Which value of the pressure brings WSnO5 (I4mm) to the wanted volume per atom

My goal was a volume per atom of 17.556 Å³ for WSnO5 (I4mm), within 0.090 Å³, by adjusting the pressure. I did the calculations in the unnamed code at the LDA level. I can't choose the setting freely. The runs can be done at 0, 3, 6 and 12 GPa and at no other values.

Starting at 0 GPa, I got a value of 18.188 Å³.
The last result was too high, and since pressure lowers the volume per atom, 6 GPa was the sensible next setting. That run gave 17.277 Å³.
From a linear estimate based on the last two results, the target should lie near 4.2 GPa. I ran the closest available setting, 3 GPa, and got 17.731 Å³.
I could not find a setting within the tolerance. The target, 17.556 Å³, lies between what I got for 3 GPa and for 6 GPa, which are next to each other in the list. 3 GPa is closer, with 17.731 Å³, and linear interpolation suggests the target would be reached near 4.2 GPa.

Here is the full list of runs, in the order I ran them.

```
pressure (GPa)  volume per atom (Å³)
0                             18.188
6                             17.277
3                             17.731
```